At which strain along [0001] under uniaxial stress does the volume per atom of Sc4AlGeC2 (P-6m2) come to 17.54 Å³, within 0.03 Å³? We answer this with PBE calculations in GPAW 26.7.0. Calculations are available only at -3, -1.5, 0, +1.5 and +3 %.

A first run at 0 % returns 17.20 Å³.

It is known that stretching a crystal usually gives it more volume. As the result was too low, the search moved to +3 % and obtained 17.56 Å³.

The result meets the target of 17.54 Å³ within the tolerance, ending the search after two runs.

An interpolation between the runs puts the setting for exactly 17.54 Å³ at about +2.83 %.